Among 13 films that contain zirconium, one with a density of states near the Fermi level of 0.48 states/eV per atom, within 0.03 states/eV per atom, is sought. Candidates are calculated one at a time with r2SCAN in the unnamed code. Earlier calculations supply the mean nearest-neighbour distance for all candidates, which are listed here.

| candidate | crystal structure | film | mean nearest-neighbour distance (Å) |
|---|---|---|---|
| ZrNbN2(11-20) | P-6m2 | 7.7 Å | 2.122 |
| Zr2Cu(001) | I4/mmm | 11.0 Å | 2.816 |
| Zr13Sn2O10(10-11) | – | 12 Å, Sn at the surface | 2.179 |
| ZrHfN2(110) | P4/mmm | 9.1 Å | 2.211 |
| ZrTiSi4(010) | Amm2 | 5.4 Å | 2.502 |
| ZrHf(11-20) | WC type | 4.8 Å | 2.971 |
| Zr3HfN4(100) | Imm2 | 7.9 Å | 2.165 |
| ZrTiCu(001) | – | 11 Å, Ti at the surface | 2.700 |
| ZrTi2N3(10-10) | P-3m1 | 8.0 Å | 2.026 |
| ZrTa2N3(10-10) | P-62m | 18.3 Å | 2.106 |
| Zr2WSi2(100) | P4/mbm | 6.7 Å | 2.587 |
| ZrAl3(100) | I4/mmm | 10.0 Å | 2.823 |
| ZrHfTiN3(010) | Imm2 | 8.9 Å | 2.135 |

Within films that contain zirconium, mean nearest-neighbour distance and density of states near the Fermi level mostly rise together in earlier results, with a larger mean nearest-neighbour distance giving a higher density of states near the Fermi level. This guides which candidate comes next. ZrNbN2(11-20) comes first. Its density of states near the Fermi level is 0.55 states/eV per atom. Since the value is too high, ZrTi2N3(10-10) follows, with its smaller mean nearest-neighbour distance of 2.026 Å. The result is 0.45 states/eV per atom. This crystal is the one that was looked for, so the search ends here.